## GeSnS4 (I-4) and share of S replaced by Te: a step-by-step search for a wanted maximum zone-centre vibration frequency

Our question is at what share of S replaced by Te the maximum zone-centre vibration frequency of GeSnS4 (I-4) reaches 373.7 cm⁻¹, allowing a tolerance of 6.0 cm⁻¹. To answer it, we run calculations with PET-MAD-S 1.6+D3(BJ) in UPET. Only 25, 50, 75 and 100 % are available as settings for the runs, and any answer must be chosen from among them.

At 50 %, the starting point of the search, the result is 361.0 cm⁻¹.

That lies below the target, and one run alone cannot tell us the direction. A second run at 100 % gives 232.8 cm⁻¹.

Since the result got worse, we go in the opposite direction to 25 % and obtain 375.2 cm⁻¹.

This is close enough to 373.7 cm⁻¹ to count as a match, so no further runs are needed. In total we made three runs.

The following table sums up each run discussed so far, starting with the earliest.

| share replaced (%) | max. vibration at Γ (cm⁻¹) |
|---|---|
| 50 | 361.0 |
| 100 | 232.8 |
| 25 | 375.2 |